Finding the share of Mg replaced by Zn that gives NaMgAs (P4/nmm) a target longitudinal speed of sound

The task is to find the share of Mg replaced by Zn at which NaMgAs (P4/nmm) has a longitudinal speed of sound of 4.25 km/s, to within 0.02 km/s. The longitudinal speed of sound is calculated with PET-OMAD-S in UPET 0.3.1. We are restricted to runs at 0, 25, 50, 75 and 100 %.

At 0 %, the first calculation gives 4.38 km/s. Next comes 25 %, which gives 4.26 km/s. It is chosen because the first run, made at the extreme setting, gave a value that was too high, so only settings on the opposite side are left to try. That result is close enough to 4.25 km/s, and the search stops after two runs.